To find a minimum direct gap of 1.495 eV within 0.060 eV among 14 crystals that contain sulfur, we calculated the candidates one at a time with LDA in GPAW. The crystal structures were relaxed with r2SCAN before these calculations.

We already have the mean atomic mass for all candidates, as shown here:

```
candidate	mean atomic mass (u)
Pb2SeS (R-3m)	131.4
Pb4Se3S (P-6m2)	137.2
Sr2SnS4 (Ama2)	60.3
CdPbTeS (R3m)	119.8
ScInAg2S4 (P2/m)	63.0
KSbS2 (C2/c)	56.2
GaCuS2 (I-42d)	49.3
SnS2 (I-42d)	60.9
Li2ScBiS4 (C2/m)	49.5
Li2GaInS4 (I-42m)	40.8
Zn3CdS4 (Pmm2)	54.6
Y2CdS4 (spinel)	59.8
Zr2HfPb3S9 (P3m1)	84.7
ZnCd3Se2S2 (P3m1)	78.1
```

For crystals that contain sulfur, earlier results point to a rule: a higher mean atomic mass usually means a smaller minimum direct gap. That guides the choice of candidates.

1. A first calculation for Pb2SeS gives a minimum direct gap of 0.244 eV.
2. Too low. We move to a lower mean atomic mass and try ScInAg2S4 (63.0 u), which gives 1.179 eV.
3. Since that is too low, we pick Li2ScBiS4, whose mean atomic mass is lower at 49.5 u. Its result is 1.714 eV.
4. Drawing a straight line through the last two points, the target should sit near a mean atomic mass of 55.0 u. Zn3CdS4 is nearest among those left, with 54.6 u, and comes out at 1.467 eV.

That matches the target of 1.495 eV, so the search ends here.